Using LDA in SIESTA, we calculate the lattice parameter a of 11 crystals of the CdI2 type one by one until we find a lattice parameter a of 3.4576 Å within 0.0400 Å. The table lists the mean atomic mass of the candidates, which is known in advance.

```
candidate  mean atomic mass (u)
SiS2                       30.7
V2C                        38.0
MgCl2                      31.7
ZnSe2                      74.4
SrGe2                      77.6
SiSe2                      62.0
SiO2                       20.0
RhTe2                     119.4
NbS2                       52.3
Nb2N                       66.6
TaSe2                     113.0
```

Earlier results for crystals of the CdI2 type show that those with a higher mean atomic mass mostly have a larger lattice parameter a. We use this to decide which candidate to try next.

The first candidate is SrGe2, and its lattice parameter a comes out as 4.0950 Å.

The value exceeds the target, so SiS2, with a lower mean atomic mass of 30.7 u, comes next and gives 3.2619 Å.

From the last two results, a linear estimate gives a mean atomic mass of about 41.7 u. Among the crystals not yet calculated, V2C is closest with 38.0 u. Its result is 2.8442 Å.

This is a step in the wrong direction: V2C moved away from the target even though the mean atomic mass suggested otherwise. We carry on. As the value falls short of the target, the next candidate is chosen with a higher mean atomic mass. This is ZnSe2 (74.4 u), which yields 3.7805 Å.

Drawing a straight line through the last two results, we expect the target at a mean atomic mass of roughly 61.8 u. We take SiSe2 (62.0 u) and obtain 3.4707 Å.

That makes it the crystal we set out to find.